The share of Ga replaced by Al is varied until the density of GaAuTe2 (R3m) equals 6.8 g/cm³ to within 0.1 g/cm³. Each run is a calculation with PBEsol in GPAW. The set of admissible settings is restricted to 0, 33.3, 66.7 and 100 %.

Starting at 100 %, the value obtained is 6.6 g/cm³. At the extreme setting used first, the computed value is too low. The remaining settings lie on a single side, and 33.3 % is taken next. It gives 7.0 g/cm³. A straight line through the last two runs reaches the target at about 67 %. The nearest available setting is 66.7 %, which gives 6.8 g/cm³. This value agrees with the target of 6.8 g/cm³ within the tolerance, so no further run is required.